At which strain along [001] under uniaxial stress does the density of Cd2SeS (P4/mmm) reach 6.207 g/cm³, within 0.004 g/cm³? MACE-MPA-0 calculations in MACE are used to find out. No settings other than -1.6, -0.8, 0, +0.8 and +1.6 % can be run.

The first run, at 0 %, gives 6.253 g/cm³.

Because stretching a crystal usually lowers its density, a value that is too high points to +1.6 % as the next setting. That run gives 6.207 g/cm³.

The tolerance is met, and the search concludes.